### Mean nearest-neighbour distance of YIr2Si2 (I4/mmm) as a function of thickness of a film with (100) faces

At which thickness of a film with (100) faces does the mean nearest-neighbour distance of YIr2Si2 (I4/mmm) reach 2.519 Å, within 0.001 Å? PET-OMat-S calculations in UPET are used to find out. Only 6, 8, 10 and 12 Å can be used as settings for the runs.

The search begins at 8 Å, with a result of 2.512 Å. The value is below the target. To see the direction of change, the next run is at 6 Å, which gives 2.508 Å. The result moved away from the target. Reversing direction, the next run at 10 Å returns 2.517 Å. The direction is right, so the search continues further, to 12 Å, and obtains 2.519 Å. The tolerance is met, and the search concludes.